**What strain along [001] under uniaxial stress gives TaNb3Bi4 (Pmm2) the density we want?**

The aim is to find the strain along [001] under uniaxial stress that gives TaNb3Bi4 (Pmm2) a density of 11.56 g/cm³, within 0.01 g/cm³. This is worked out with a series of calculations using PBE in VASP. Runs are possible at -2, -1, 0, +1 and +2 %, and at no other settings.

At -2 %, the first calculation comes out at 11.65 g/cm³. Physics gives a clear hint here, since stretching a crystal usually lowers its density. As the value so far is too high, the next step is -1 %, which yields 11.60 g/cm³. The last two runs, joined by a straight line, reach the target at roughly -0.2 %. So the next run is at 0 %, the nearest setting available, giving 11.56 g/cm³. That is within the tolerance, so the search ends here after three runs.